The search runs over 12 crystals of two elements. The target Debye temperature is 514.62 K, within 10.00 K. One candidate at a time gets a SevenNet-0 calculation in SevenNet.

One thing is known in advance: the mean atomic mass. This table gives it for each candidate.

```
candidate   structure  mean atomic mass (u)
Co3Pd      Cu3Au type                 70.80
V3Ni            Pm-3n                 52.88
TiO2         P4_2/mnm                 26.62
Fe4Ni            Fmmm                 56.41
Si5Ge3          P-43m                 44.79
ScTe        NiAs type                 86.28
GaN         rock salt                 41.87
SiO2           Pna2_1                 20.03
Mo5B6            Cmmm                 49.51
SnO2         I4_1/amd                 50.24
WO3            P4/nmm                 57.96
Fe3Pt      Cu3Au type                 90.65
```

Earlier results for crystals of two elements show a trend. Those with a higher mean atomic mass mostly have a lower Debye temperature. We use this to guide the choice.

Take Fe3Pt first. It gives 229.13 K. We fell short. So we pick Mo5B6, which has a lower mean atomic mass of 49.51 u. The result is 397.44 K. Use the last two results for a linear estimate. It gives a mean atomic mass near 20.87 u. The best match left is SiO2, at 20.03 u, which gives 510.57 K. That result falls inside the tolerance. The search ends here with this crystal, after three runs.